## Exercise: finding a wanted longitudinal speed of sound among crystals of four elements

There are 11 candidates, all of them crystals of four elements. We want one with a longitudinal speed of sound of 5.21 km/s, accurate to 0.08 km/s. The calculations use LDA, run in CP2K.

Before starting, we collect the mean nearest-neighbour distance of each candidate. These results come from earlier calculations and appear in the table below.

```
candidate   structure  mean nearest-neighbour distance (Å)
LaSc2S4I       P4/mmm                               2.5620
Zn2CdSeS2       I-4m2                               2.3671
Ag2HgSnSe4      I-42m                               2.5695
Sc2GaInS6          Cm                               2.3788
AlInBSb3           Cc                               2.4181
Al2InBiAs2       P3m1                               2.5441
AlGaIn2S6          R3                               2.4285
CdSnTeSe       P4/mmm                               2.9472
AlGa2As2N        P3m1                               2.1844
Ca6Ge2SO         C2/m                               2.5053
CdPb2Te2S       P-3m1                               2.9541
```

We can use a trend found in earlier results for crystals of four elements. In these crystals, the longitudinal speed of sound is mostly lower where the mean nearest-neighbour distance is larger. That guides our choice.

The search begins with AlGaIn2S6, which gives 5.58 km/s.

We are above the target. We therefore move to a larger mean nearest-neighbour distance. The candidate Al2InBiAs2 has 2.5441 Å and gives 3.95 km/s.

The result falls short of the target. The next candidate should have a smaller mean nearest-neighbour distance. We take Ca6Ge2SO, whose mean nearest-neighbour distance is 2.5053 Å, and obtain 5.23 km/s.

That is close enough to 5.21 km/s. This crystal is our answer.